The task is to find, among 15 crystals that contain molybdenum, the one with a maximum zone-centre phonon frequency without LO shift of 918.40 cm⁻¹ within 30.00 cm⁻¹. Calculations with r2SCAN+rVV10 in the unnamed code treat the candidates one by one.

Earlier calculations provide the bulk modulus of every candidate. The table shows these values.

| candidate | bulk modulus (GPa) |
|---|---|
| MoTe2 (P6_3/mmc) | 40 |
| ZrMoS4 (P-6m2) | 49 |
| MoTeSe (P6_3mc) | 45 |
| AlRu2Mo (Heusler) | 268 |
| AlOs2Mo (Heusler) | 303 |
| WMoO6 (Pmn2_1) | 69 |
| MoTeS (R3m) | 51 |
| WMoTe4 (P-6m2) | 40 |
| WMoO4 (P-6m2) | 117 |
| WMoSe2S2 (P-6m2) | 55 |
| MoB2 (P6_3/mmc) | 316 |
| MoSe2 (P6_3/mmc) | 50 |
| MoO3 (P2_1/m) | 61 |
| Mo3Te5Se (R3) | 38 |
| CrMoS4 (P-6m2) | 56 |

In earlier results for crystals that contain molybdenum, the maximum zone-centre phonon frequency without LO shift is mostly higher when the bulk modulus is higher. The candidates are chosen with this in mind.

A calculation for MoTe2, the first candidate, gives a maximum zone-centre phonon frequency without LO shift of 293.24 cm⁻¹. Too low. A candidate with a higher bulk modulus follows, namely AlRu2Mo at 268 GPa, and yields 322.76 cm⁻¹. The value is too low, so MoB2, with a higher bulk modulus of 316 GPa, comes next and gives 919.12 cm⁻¹. With this match, the search concludes after three runs.